This memo describes a search among 11 crystals that contain aluminium for one with a mean nearest-neighbour distance of 2.6016 Å, within 0.0300 Å. Candidates are calculated one by one with PET-MAD-S 1.6 in UPET. For all candidates, the mean atomic mass is available in advance, as given in the following table.

```
candidate              mean atomic mass (u)
Al4As2PN (R3m)                         37.8
AlGa2SbAs2 (Imm2)                      73.0
Hf2Al4C5 (R-3m)                        47.7
AlGa2InSb2As2 (Pm)                     84.3
Y3Sc2AlN6 (Cm)                         39.0
BaAl4 (I4/mmm)                         49.1
Al2GaIn3As4P2 (P1)                     69.1
Al2GaPN2 (Cm)                          30.4
AlGaAu (half-Heusler)                  97.9
AlCuTe2 (R-3m)                         86.4
Al5W (P6_322)                          53.1
```

Within crystals that contain aluminium, earlier results show a larger mean nearest-neighbour distance for most of those with a higher mean atomic mass. This serves as a guide in choosing among the candidates.

The first candidate is Al2GaPN2, whose mean nearest-neighbour distance comes out as 1.9864 Å. To raise the result, the next crystal has a higher mean atomic mass: AlGa2SbAs2, at 73.0 u. Its calculation gives 2.5042 Å. A straight line through the last two results puts the target at a mean atomic mass of about 81.0 u. Of the remaining candidates, AlGa2InSb2As2 comes nearest (84.3 u), and it gives 2.5502 Å. A linear estimate from the last two results places the target near a mean atomic mass of 96.9 u. The closest remaining candidate is AlGaAu, at 97.9 u. Its result is 2.6197 Å. The search is therefore complete, with this crystal as the result after four runs.